Selection of a crystal by elastic constant C11 from crystals that contain aluminium

This search runs through 14 crystals that contain aluminium one at a time, calculating the elastic constant C11 with MACE-MPA-0 in MACE, until one gives 162 GPa within 8 GPa.

From earlier calculations, the formation energy is known for each candidate. The values are:

| candidate | formation energy (eV/atom) |
|---|---|
| MnAl2Ag (P4/mmm) | -0.177 |
| AlAuSe2 (P3m1) | -0.350 |
| Ti3Al2Cu2 (I4mm) | -0.259 |
| ZnAl4CdO8 (F-43m) | -2.665 |
| Zr4AlN3 (P6_3/mmc) | -1.390 |
| MnAlAgPt (F-43m) | -0.382 |
| Al3CoNiCu (P3m1) | -0.487 |
| Al3CoNiRu (P4mm) | -0.646 |
| Ti4AlInP2 (P-6m2) | -0.690 |
| AlGa4As4P (I-4m2) | -0.391 |
| Al4FeHgSe8 (F-43m) | -0.625 |
| Ti4Al2CO (P-3m1) | -1.111 |
| AlB3P2N2 (R3m) | -0.509 |
| AlIn2Sb3 (I-4m2) | -0.128 |

Previous results on crystals that contain aluminium indicate that the elastic constant C11 is mostly lower when the formation energy is higher. This trend directs the search. The search starts with AlAuSe2, which gives 51 GPa. This is too low, so the next candidate has a lower formation energy: Ti4Al2CO, with -1.111 eV/atom. It gives 250 GPa. A straight line through the two latest results gives a formation energy of about -0.774 eV/atom. Ti4AlInP2 comes nearest with -0.690 eV/atom, and its result is 160 GPa. The crystal meets the criterion, so no further candidate is needed. Total: three runs.